This entry records a search for the strain along [001] under uniaxial stress at which Fe2Ni9Pt (Cmmm) has a volume per atom of 10.935 Å³, to within 0.006 Å³. All runs use PBEsol in VASP. The accessible settings are limited to -1.5, 0, +1.5 and +3 %, and the answer is therefore confined to these values.

The first run, at 0 %, gave 10.969 Å³. Since the value so far is too high and stretching a crystal usually gives it more volume, the search continued with -1.5 %. This run gave 10.932 Å³. The result agrees with the target of 10.935 Å³ within the tolerance, so no further runs are needed. The search took two runs.